# Searching crystals that contain phosphorus for a chosen maximum zone-centre phonon frequency without LO shift

Among 10 crystals that contain phosphorus, which has a maximum zone-centre phonon frequency without LO shift of 429.73 cm⁻¹? We accept a deviation of 10.00 cm⁻¹. The maximum zone-centre phonon frequency without LO shift comes from PET-OMat-S+D3(BJ) calculations in UPET 0.3.1, one candidate at a time. From earlier calculations, the candidates have these mean nearest-neighbour distances:

```
candidate,structure,mean nearest-neighbour distance (Å)
CsZnPS4,I-4,2.28
AlGa4In2P7,Imm2,2.40
Al2InBP4,Pm,2.19
MgCdSn2P4,I-4,2.52
In4B3P7,Cm,2.16
Al5Sb2P3,I-4m2,2.44
AlB5P6,Amm2,1.88
TiPBr,P3m1,2.49
Al2In3SbP4,Cm,2.46
In2SbP,P3m1,2.63
```

Among crystals that contain phosphorus, those with a larger mean nearest-neighbour distance mostly have a lower maximum zone-centre phonon frequency without LO shift, according to earlier results. The search follows this.

The first calculation, for MgCdSn2P4, gives a maximum zone-centre phonon frequency without LO shift of 370.84 cm⁻¹. Since the value is too low, the next candidate has a smaller mean nearest-neighbour distance. That is Al2In3SbP4, with 2.46 Å. Its result is 425.62 cm⁻¹. This crystal fits. No further candidate is needed.